Among 14 crystals that contain germanium, which reaches a band gap of 6.2 eV to within 0.2 eV? Calculations with GPAW at the PBE0@PBE level, one crystal at a time, decide it. All crystal structures had been relaxed with PBEsol before these calculations. Each candidate with its known mean atomic mass:

| candidate | structure | mean atomic mass (u) |
|---|---|---|
| ZrGeO4 | Cmmm | 38.0 |
| Au2GeS3 | Cc | 93.8 |
| MgGeP2 | Pna2_1 | 39.7 |
| Ga4GeO8 | C2/m | 36.9 |
| Mg2GeSe2O2 | Cm | 44.5 |
| Mg2Ag4Ge2Te5S3 | P1 | 85.0 |
| Hf2SiGeO8 | Cmm2 | 48.8 |
| SiGeSn2O8 | Cmmm | 38.8 |
| CdGePbSe4 | I-4 | 101.2 |
| Si3GeSn2 | I-4m2 | 65.7 |
| Mg2SiGeN4 | P2_1 | 25.7 |
| Ge2TeSe | R-3m | 88.0 |
| Li8GeO6 | R-3 | 14.9 |
| HfZn2GeO6 | R3 | 47.8 |

Among crystals that contain germanium, a higher mean atomic mass has mostly gone with a smaller band gap in earlier results. The choice follows this.

The first candidate is Mg2GeSe2O2, with a band gap of 2.4 eV.

Below the target, hence Li8GeO6 next, whose mean atomic mass of 14.9 u is lower. Result: 6.7 eV.

A linear estimate from the last two results points to a mean atomic mass near 18.3 u, so we take Mg2SiGeN4 (25.7 u), the nearest remaining, and get 5.5 eV.

After three runs, the search stops without a find. Going by the results and the search rule, the mean atomic mass should be between 14.9 u and 25.7 u, and none of the remaining candidates has a value in that range. The closest was Li8GeO6, with 6.7 eV.